The aim is to find, among 12 crystals that contain gallium, a crystal with a band gap of 0.95 eV, allowing 0.05 eV. Calculations with r2SCAN in VASP are done for one candidate after another. As a starting point, the following table gives the mean nearest-neighbour distance of each candidate, taken from earlier calculations.

```
candidate       structure  mean nearest-neighbour distance (Å)
TiGa2              I4/mmm                                2.759
GaIn2Sb3            I-4m2                                2.760
AlGaIn3P5             R3m                                2.436
Al7Ga2InSb6As4         Pm                                2.568
Al2GaIn3N6           P3m1                                1.989
Ga2TeS2            I4/mmm                                2.680
GaAlP2              P-4m2                                2.365
Ga2InN3            P6_3mc                                1.974
Al3Ga2Sb4P            R3m                                2.571
Mn3GaCo4         I4_1/amd                                2.446
GaInAsP            Pmc2_1                                2.435
Ta3Nb3GaPt             R3                                2.640
```

Earlier results give a useful pointer here: among crystals that contain gallium, those with a larger mean nearest-neighbour distance tend, in most cases, to have a smaller band gap.

1. The first candidate is GaAlP2, and its band gap comes out as 1.89 eV.
2. As the value is too high, the next candidate should have a larger mean nearest-neighbour distance. For GaIn2Sb3, with 2.760 Å, the calculation gives 0.00 eV.
3. A linear estimate from the last two results suggests a mean nearest-neighbour distance near 2.561 Å. The closest remaining candidate is Al7Ga2InSb6As4, with 2.568 Å, which yields 0.74 eV.
4. Being below the target, this result leads us to Mn3GaCo4, which has a smaller mean nearest-neighbour distance of 2.446 Å. The calculation returns 0.00 eV.
5. Contrary to the expected tendency, Mn3GaCo4 lies further from the target. The mean nearest-neighbour distance alone does not decide the outcome, and we continue. As the value is too low, the next candidate should have a smaller mean nearest-neighbour distance. For GaInAsP, with 2.435 Å, the calculation gives 0.96 eV.

That crystal meets the target within the tolerance, so the search concludes here, having taken five runs.